Problem: find the strain along [11-20] under uniaxial stress for which the calculated density of ZrTaN2 (P-6m2) lies within 0.01 g/cm³ of 11.07 g/cm³. Method: PBE, in the unnamed plane-wave code. Only the following settings are available for runs: -2.25, -1.5, -0.75 and 0 %.

The run at -0.75 % comes first and gives 11.03 g/cm³.
Because stretching a crystal usually lowers its density, a result that is too low points toward -2.25 %. Running at -2.25 %, we obtain 11.12 g/cm³.
Drawing a straight line through the last two results, we expect the target near -1.42 %. We run at -1.5 %, the closest setting available, and obtain 11.07 g/cm³.
This is within the tolerance, so -1.5 % is our answer, with a value of 11.07 g/cm³ after three runs.